Among 11 crystals that contain gallium, one with a volume per atom of 10.76 Å³ within 0.50 Å³ is sought. Candidates are calculated one after the other with SevenNet-l3i5 using SevenNet.

The following table lists the known mean atomic mass of each candidate.

| candidate | mean atomic mass (u) |
|---|---|
| Ga8AsN7 (F-43m) | 45.7 |
| NaAlGa (P4/nmm) | 39.9 |
| AlGaIn2N4 (P-4m2) | 47.8 |
| AlGaCu6 (Pmm2) | 59.7 |
| LiGaS2 (P3m1) | 35.2 |
| Hf8AlGa3 (P422) | 138.7 |
| AlGa2As3 (Imm2) | 65.2 |
| AlGaO3 (Cm) | 28.9 |
| AlGa3Cu4O8 (P-3m1) | 38.6 |
| Ga6SbAs5 (P3m1) | 76.2 |
| AlGaIn2S6 (P1) | 51.9 |

Among crystals that contain gallium, a higher mean atomic mass has generally been found to accompany a larger volume per atom in earlier results. The selection of candidates is guided accordingly. The search begins with AlGaIn2S6, for which the calculation gives 25.57 Å³. This value is too high, so a crystal with a lower mean atomic mass is considered next: AlGaO3, whose mean atomic mass is 28.9 u. It gives 10.30 Å³. As this value is within the tolerance of the target, the search is concluded, and this crystal is the one sought.